We look for the pressure that brings the band gap of AlGaIn2O6 (R3) to 2.33 eV (tolerance 0.01 eV), using PBEsol in VASP. Runs are possible only at 0, 2, 4, 6 and 8 GPa.

The first try uses 0 GPa and yields 2.11 eV.

The first run uses the setting at one end of the range and gives a value that is too low. Only settings on one side remain, so 2 GPa comes next. It gives 2.19 eV.

A linear estimate places the target at about 5.5 GPa. Since 6 GPa is the nearest available setting, the next run uses it and gives 2.33 eV.

With this result inside the tolerance, the search ends. It takes three runs in all.